**Finding the pressure that sets the volume per atom of AlB3N4 (P-6m2)**

Which pressure gives AlB3N4 (P-6m2) a volume per atom of 9.426 Å³, within 0.060 Å³? Runs with rev-vdW-DF2 in VASP are used to find it. Runs are available only at 0, 2, 4 and 6 GPa.

The search starts at 0 GPa. The result is 10.728 Å³. So far the result is too high. Because pressure lowers the volume per atom, the search moved to 4 GPa. That run gave 9.748 Å³.

A straight line through the last two results meets the target near 5.3 GPa. The run at 6 GPa gives 9.456 Å³. The target of 9.426 Å³ is reached within the tolerance. The search ends here after three runs.

The table below lists all runs described above, in the order in which they were made.

```
pressure (GPa)  volume per atom (Å³)
0                             10.728
4                              9.748
6                              9.456
```